Finding the strain along [11-20] under uniaxial stress at which WMoTe2SeS (P3m1) reaches a target effective hole mass

Here is how I found the strain along [11-20] under uniaxial stress at which WMoTe2SeS (P3m1) has an effective hole mass of 1.142 mₑ, to within 0.007 mₑ. All runs were done with LDA in GPAW 26.7.0. For the structures, I took the ones previously relaxed with rev-vdW-DF2. Bear in mind that the calculations can be set up at -1.6, -0.8, 0, +0.8 and +1.6 % and at no other settings.

My starting point was 0 %, and the result there was 1.107 mₑ. The value was too low. A single run says nothing about the direction, so the second run went to +0.8 %, where the result was 1.072 mₑ. On a straight line through the previous two points the target falls at about -0.80 %. Taking the nearest setting, -0.8 %, gave 1.140 mₑ. Since this lies within the tolerance, the search was complete after three runs.